### Search among crystals of 5 elements for a target volume per atom

Among 9 crystals of 5 elements, one with a volume per atom of 28.58 Å³ within 0.80 Å³ is searched for. Each candidate is calculated in turn with PET-MAD-S 1.6 using UPET 0.3.1. Known values of the mean atomic mass for all candidates are as follows.

| candidate | structure | mean atomic mass (u) |
|---|---|---|
| Al2GaInSbAs3 | P1 | 73 |
| Zr4TaNbMo2N8 | Fmm2 | 59 |
| CsRbTlSbCl6 | F-43m | 76 |
| ZnCu5BiAsP2 | Amm2 | 73 |
| Rb4SrMgZn2F12 | I4/mmm | 41 |
| Cd6Hg2Te6SeS | R3m | 122 |
| Zn3Sn2PbAs5P | I2_12_12_1 | 87 |
| NaLaZnCd3P4 | Pm | 69 |
| CsRbSnI5Br | Imm2 | 117 |

For crystals of 5 elements, earlier calculations indicate that the volume per atom is mostly larger where the mean atomic mass is higher. Candidates are selected with this in mind.

The first candidate is Zr4TaNbMo2N8, with a volume per atom of 11.07 Å³. Since the value is too low, CsRbSnI5Br is calculated next for its higher mean atomic mass of 117 u. The result is 42.89 Å³. A straight line through the last two results puts the target at a mean atomic mass of about 91 u. Zn3Sn2PbAs5P comes nearest among those left (87 u) and gives 25.29 Å³. For the target of 28.58 Å³, the search was concluded without a result. It is inferred from the computed values and the search rule that a mean atomic mass between 87 u and 117 u would be needed. No untried candidate is found in that window. The closest computed value, 25.29 Å³, belongs to Zn3Sn2PbAs5P.